For Ba2TiSnO6 (Fm-3m), a mean nearest-neighbour distance of 2.149 Å is wanted, within 0.002 Å. The biaxial strain in the (001) plane that gives it is found from PBEsol calculations in VASP. The runs are limited to -2.25, -1.5, -0.75 and 0 %.

The starting point is 0 %. There, 2.160 Å is found. The present value is too high. The side to search is set by a known relation: stretching a crystal usually moves its atoms apart. Accordingly -0.75 % is used. It yields 2.149 Å. The target of 2.149 Å is met at -0.75 %, with 2.149 Å. All together, two runs were needed.